# Which strain along [010] under uniaxial stress gives TiTa2Si6 (C222) the volume per atom we want?

For TiTa2Si6 (C222), which strain along [010] under uniaxial stress gives a volume per atom of 14.242 Å³, within 0.010 Å³? I find out by running MACE-MPA-0 calculations in MACE 0.3.16. For this exercise, runs are possible at -3, -2, -1 and 0 % only.

I start at -3 % and get 14.073 Å³. The current result is too low. I use the fact that stretching a crystal usually gives it more volume to choose the side, and run -2 %. The result is 14.159 Å³. I fit a straight line to the last two runs and read off about -1.0 %. The run at -1 %, the nearest available setting, gives 14.245 Å³. This meets the target of 14.242 Å³ within the tolerance, and the search stops.

The table below lists all the runs I have just described, in the order in which I made them.

| strain (%) | volume per atom (Å³) |
|---|---|
| -3 | 14.073 |
| -2 | 14.159 |
| -1 | 14.245 |